Target: a mean nearest-neighbour distance of 2.613 Å (tolerance 0.007 Å) for HfSe2 (CdI2 type), adjusted through the share of Se replaced by S. Method: rev-vdW-DF2, CP2K. Within this data set, the setting takes the values 0, 16.7, 50, 83.3 and 100 % only.

At 0 %, the first calculation yields 2.675 Å.

A value that is too high at the very end of the range leaves only the settings on one side to be tried, and the search accordingly moved to 16.7 %, where the result was 2.613 Å. This is within the tolerance, and the search ends after two runs.